Our goal is a crystal with a band gap of 3.5 eV, within 0.1 eV, chosen from 10 crystals of three elements. The calculations use vdW-DF in SIESTA 5.4.2, and we run them for one candidate at a time. Before these calculations, the crystal structures had been relaxed with HSE06. The table below lists the mean atomic mass of each candidate, which is already known:

| candidate | structure | mean atomic mass (u) |
|---|---|---|
| SnSiO4 | P6_3 | 35 |
| NiWO4 | P2/c | 51 |
| Zn3CdSe4 | Cm | 78 |
| SnSiO4 | P321 | 35 |
| AgGaS2 | I-42d | 60 |
| SnPb3F12 | P4/mmm | 61 |
| Zn3HgSe4 | Cm | 89 |
| Sn3PbF12 | P4/mmm | 49 |
| MgZn3Se4 | Cm | 67 |
| Ca5Mg3C16 | Fmmm | 19 |

Earlier results for crystals of three elements show that those with a higher mean atomic mass mostly have a smaller band gap. We can use this to guide our choice among the candidates. First we take MgZn3Se4, for which the band gap is 1.8 eV. Too low. So the next pick has a lower mean atomic mass. SnSiO4 (P6_3), with 35 u, gives 3.5 eV. This falls within the tolerance, so the search is complete after two runs, and this crystal is our answer.